**ScAlIn4N6 (P3m1): minimum direct gap against pressure**

The pressure is sought at which ScAlIn4N6 (P3m1) has a minimum direct gap of 2.00 eV, with a tolerance of 0.02 eV. Calculations with HSE06 in the unnamed code decide the question. Structures: relaxed with PBEsol prior to these calculations. Only the settings 0, 5, 10, 15 and 20 GPa can be computed.

Run 1: at 0 GPa, result 1.73 eV. With 5 GPa, the next run gives 1.84 eV. This setting was chosen because the first run, made at the outermost available setting, gave a value below the target, which leaves settings on one side only. A straight line through the last two runs reaches the target at about 12.3 GPa. The nearest available setting is 10 GPa, which gives 1.93 eV. A straight line through the two most recent runs puts the target at roughly 13.9 GPa. The next run uses 15 GPa, the closest possible setting, and yields 2.00 eV. The result lies within the tolerance, so the search ends here.